The question is which of 12 crystals of space group C2 has a mean nearest-neighbour distance of 2.6210 Å, within 0.0400 Å. We calculate the mean nearest-neighbour distance for one candidate at a time, with PBEsol in SIESTA.

The table below lists the mean atomic mass of each candidate, which is already known.

| candidate | mean atomic mass (u) |
|---|---|
| Ga5Sb2AsN2 | 70 |
| Si3Pb2C5 | 56 |
| MgSi2GeO7 | 24 |
| InHgH2O2 | 58 |
| Sn3Pb2C5 | 83 |
| TaNbSb2 | 129 |
| W2MoSiGe5 | 95 |
| MgSi2SnO7 | 28 |
| Cu3Au2Sn | 117 |
| Li4Al3GaO8 | 19 |
| Li4AlGa3O8 | 24 |
| TaNbP2 | 84 |

For crystals of space group C2, earlier results indicate that the mean nearest-neighbour distance is mostly larger when the mean atomic mass is higher. The next candidate is chosen with this in mind.

The first candidate is InHgH2O2. Its mean nearest-neighbour distance comes out as 1.4725 Å.

Too low. The next candidate should have a higher mean atomic mass, so we take TaNbSb2, whose mean atomic mass is 129 u. Result: 2.7837 Å.

Linear estimate from the last two points: a mean atomic mass of about 120 u. The closest remaining candidate is Cu3Au2Sn, at 117 u, and it yields 2.6063 Å.

Hence this crystal is the one we set out to find, and the search ends.